Here the task is to find the biaxial strain in the (001) plane that brings the band gap of Si2GeO6 (C2) to 4.627 eV, with a tolerance of 0.004 eV. The runs are done with PBE in GPAW. For this question I work with the settings -0.75, 0, +0.75 and +1.5 % only, because those are the ones at which a run can be done.

The first run, at 0 %, gives 4.600 eV. That is too low, and a single run does not tell me which way to go, so I try +1.5 % next. This gives 4.540 eV. The linear estimate from the last two runs is about −0.68 %. The nearest setting I can use is −0.75 %, and there I obtain 4.627 eV. This is near enough to 4.627 eV, and the search is finished.

The next table gathers the runs described so far, listed in the order I ran them.

| strain (%) | band gap (eV) |
|---|---|
| 0 | 4.600 |
| 1.5 | 4.540 |
| −0.75 | 4.627 |